Searching crystals that contain tin for a wanted density

The goal is a density of 4.57 g/cm³, within 0.20 g/cm³. The candidates are 9 crystals that contain tin. We compute them one by one using PBEsol in the unnamed code. One thing is known in advance: the mean atomic mass. This table gives it for each candidate.

| candidate | mean atomic mass (u) |
|---|---|
| SnSO4 (Pnma) | 36 |
| SnSeO4 (Pnma) | 44 |
| Zr2SnPbO6 (P4/mmm) | 60 |
| ScVSn2 (Pmn2_1) | 83 |
| HfZn2SnO6 (R3) | 52 |
| GeSn2As4 (P2_1/m) | 87 |
| SnTeO4 (Pnma) | 52 |
| CuPdSn (I4/mmm) | 96 |
| Ni4CuAgSn2 (Pm) | 80 |

Here is a rule of thumb for crystals that contain tin. When the mean atomic mass is higher, the density is mostly higher, too. Earlier results support this, and we use it to choose.

The search begins with SnTeO4. Its density is 4.89 g/cm³. That is too high. So we want a crystal whose mean atomic mass is lower. We take SnSeO4, with a mean atomic mass of 44 u. It gives 4.68 g/cm³. That is close enough to the target. This crystal is the one, and it took two runs to find.